The question is which biaxial strain in the (0001) plane brings the mean nearest-neighbour distance of Cd2SeS (P3m1) to 2.5561 Å, within 0.0007 Å. It is answered with PBEsol in GPAW. The data set covers -1, -0.5, 0, +0.5 and +1 % and no other settings.

Run 1 is at 0 %. The result is 2.5594 Å. Because stretching a crystal usually moves its atoms apart, a value that is too high calls for a move to −0.5 %. The run with −0.5 % gives 2.5558 Å.

That is within the tolerance. In total the search took two runs. Interpolating between the runs gives about −0.458 % for exactly 2.5561 Å.